Strain along [100] under uniaxial stress as a means of setting the density of Ni3PtSi3Ge (Pm)

Using VASP and r2SCAN, a series of runs was performed on Ni3PtSi3Ge (Pm) to locate the strain along [100] under uniaxial stress at which its density equals 8.32 g/cm³ within 0.01 g/cm³. Only the following settings can be computed: -1, 0, +1 and +2 %.

The search begins at 0 %, where the result is 8.38 g/cm³. So far the value is too high. It is known that stretching a crystal usually lowers its density. The search therefore continues with +1 %, and the result is 8.35 g/cm³. The last two runs, joined by a straight line, point to approximately +2.0 %. At +2 %, the closest available setting, the value is 8.32 g/cm³. This value meets the target within the tolerance, and the search is therefore complete.